**Density as a selection criterion for crystals that contain lithium**

The task is to find, among 13 crystals that contain lithium, one with a density of 6.3 g/cm³ ± 0.2 g/cm³. The candidates are calculated one after another with r2SCAN in VASP.

The following table gives the known mean atomic mass of every candidate.

```
candidate,mean atomic mass (u)
Na5LiSb2 (P4/mmm),45.68
LiMgPdSn (F-43m),64.09
CaLiH3 (cubic perovskite),10.01
Li2PdI6 (I4/mmm),97.97
Li3Sb (Fm-3m),35.65
NaLi2Hg (Heusler),59.37
LiLaCdSb2 (Pmmm),100.36
Li2Al3Ag3 (Pmmn),52.30
NaLiY2Te4 (Cm),89.77
Li7SbO6 (R3),19.02
Li3Al2 (R-3m),14.96
CaLiBr3 (cubic perovskite),57.35
Li2AlRh (F-43m),35.94
```

Among crystals that contain lithium, earlier results show a common trend: the higher the mean atomic mass, the higher the density, in most cases. This trend directs the search. The first candidate is Li3Al2. Its density comes out as 1.5 g/cm³. The value is too low. Moving to a higher mean atomic mass, we calculate LiLaCdSb2, whose mean atomic mass is 100.36 u, and obtain 6.3 g/cm³. With a result this close to 6.3 g/cm³, this crystal is the one looked for, and the search is complete.